The search looks among 9 crystals that contain tantalum for one with a density of 8.766 g/cm³, within 0.100 g/cm³. Candidates are calculated one by one with EAM in LAMMPS. For each candidate, the mean atomic mass is known in advance:

```
candidate,structure,mean atomic mass (u)
TaCo6W,P4/mmm,90
TaMo,CsCl type,138
TaCo2,P6_3/mmc,100
Ti2TaW3,P3m1,138
TiTa,P-3m1,114
TaMo4,R-3m,113
Ta2CoW,Heusler,151
Ti2TaCo6,C222,70
TiTaCu2Ag,I4mm,93
```

Earlier results for crystals that contain tantalum show that those with a higher mean atomic mass mostly have a higher density. This trend guided the choice of candidates.

A first calculation for TiTa yields 10.691 g/cm³. The target lies below this value, so TaCo6W, at a lower mean atomic mass of 90 u, is calculated next: 12.129 g/cm³. With TaCo6W, the result moves the wrong way despite the rule of thumb, so the mean atomic mass does not explain everything. The search proceeds. Since the value is above the target, Ti2TaCo6 is chosen for its lower mean atomic mass of 70 u. Its result is 8.798 g/cm³. The search ends with this crystal, which meets the target of 8.766 g/cm³ after three runs.